### Finding a crystal with a chosen minimum direct gap among crystals of space group R3m

In this example we had 12 crystals of space group R3m and wanted to find one with a minimum direct gap of 0.825 eV, within 0.100 eV. We calculated the minimum direct gap with LDA in SIESTA 5.4.2, one candidate at a time.

Earlier calculations had given us the formation energy for each candidate. The table below lists them.

\begin{tabular}{lr}
\hline
candidate & formation energy (eV/atom) \\
\hline
NbBiC2 & 0.88 \\
GaS & -0.78 \\
ScBiO3 & -2.70 \\
As4Te3S3 & -0.16 \\
AlBiO3 & -2.48 \\
ZnInSbTe & -0.14 \\
Al4GaN5 & -1.71 \\
GePbAsP & 0.16 \\
ZnHg2PbTe4 & -0.11 \\
AlBAsN & -0.83 \\
Al5AsP4 & -0.59 \\
Mg2SnPb2S5 & -1.00 \\
\hline
\end{tabular}

Among crystals of space group R3m, a higher formation energy had mostly gone together with a smaller minimum direct gap in earlier results. This pattern helped us decide which candidate to try.

The first candidate was GePbAsP, and its minimum direct gap came out as 0.327 eV. We were below the target. Following the rule of thumb, we tried As4Te3S3, whose formation energy of −0.16 eV/atom is lower. The result was 0.186 eV. Against the rule of thumb, As4Te3S3 took us further from the target. This showed that the formation energy alone did not decide the result, and the search went on. Since the value was too low, the next candidate needed a lower formation energy. We took AlBAsN (−0.83 eV/atom), which gave 0.814 eV. This crystal met the target of 0.825 eV within the tolerance, so we stopped.